The aim here is a mean nearest-neighbour distance of 2.7821 Å for RuSn2 (I4/mcm), accurate to 0.0020 Å, and the setting to vary is the biaxial strain in the (110) plane. All runs use HSE06 in the unnamed plane-wave code. The calculations are limited to a fixed set of settings, namely -2, -1, 0, +1 and +2 %, and no values in between are available.

A first run at −2 % yields 2.7445 Å. The value so far is too low. Since stretching a crystal usually moves its atoms apart, the next setting should lie on the side this indicates, and so we take 0 %, which gives 2.7707 Å.

The straight line through the two most recent results crosses the target close to +0.9 %. So we run at +1 %, the nearest setting, and get 2.7762 Å. A straight line through the last two runs reaches the target at about +2.1 %. The nearest available setting is +2 %, and it gives 2.7822 Å. That meets the tolerance, and we can stop after four runs.